Among 11 crystals that contain mercury, I searched for one with a volume per atom within 0.5 Å³ of 28.6 Å³, calculating the candidates one at a time with PET-OMAD-S in UPET. The mean atomic mass of each candidate is already known and is listed below.

| candidate | structure | mean atomic mass (u) |
|---|---|---|
| Cd2HgSe3 | P3m1 | 110.39 |
| BeHgS2 | P4/mmm | 68.43 |
| BeHg3Te4 | P-43m | 140.15 |
| HgCdSe2 | P-4m2 | 117.74 |
| AgAuHg2Te2I2 | Pmc2_1 | 151.88 |
| CdHgAs2P2 | C2 | 87.47 |
| TlHgBr3 | cubic perovskite | 128.94 |
| Hg6TeSe2S3 | Cm | 132.11 |
| MgHgS2 | Cm | 72.25 |
| Li2HgSn | F-43m | 83.30 |
| Cu2HgGeTeSeS2 | Cm | 83.88 |

Among crystals that contain mercury, earlier results show that those with a higher mean atomic mass mostly have a larger volume per atom. I used this to guide the choice. My first calculation was for Cu2HgGeTeSeS2. The result is 22.2 Å³. Since the result is too low, the next candidate has a higher mean atomic mass. I chose HgCdSe2 (117.74 u), which gives 28.5 Å³. So this is the crystal that the search was meant to find, reached after two runs.